# Finding the strain along [001] under uniaxial stress that gives BaSrTi2O6 (Pmm2) the right minimum direct gap

To settle which strain along [001] under uniaxial stress yields a minimum direct gap of 2.383 eV for BaSrTi2O6 (Pmm2), within 0.010 eV, a series of PBEsol calculations was run in Quantum ESPRESSO 7.5. Because runs can only be performed at 0, +0.8, +1.6 and +2.4 %, the question comes down to choosing among these settings.

At 0 %, the opening run comes out at 2.172 eV. Since the opening run was already at an extreme setting and fell short, the search could only move in one direction from there. It turned next to +0.8 %, which yields 2.228 eV.

On a linear estimate, the target lies at about +3.01 %. The nearest setting that can be used is +2.4 %, and it gives 2.388 eV. With that, the target of 2.383 eV is met within the tolerance, and three runs turned out to be enough.